## Finding the pressure that gives SiSnSbN (P3m1) the lattice parameter a we want

Our goal here is a lattice parameter a of 3.62 Å for SiSnSbN (P3m1), within 0.01 Å. We vary the pressure and calculate each setting with rev-vdW-DF2 in VASP. Here the calculations cover 0, 2, 4 and 6 GPa and no other settings.

Running first at 2 GPa, we get 3.72 Å. Right now we are too high. Here the physics helps: pressure usually shortens the lattice parameters. That points us to 4 GPa, which gives 3.66 Å.

Fitting a straight line to the last two results, we land at roughly 5.3 GPa. The closest setting is 6 GPa, and there we get 3.62 Å. We now hit 3.62 Å within the tolerance, which finishes the search after three runs.

Let's put every run in one table, in the order we made them.

```
pressure (GPa),a (Å)
2,3.72
4,3.66
6,3.62
```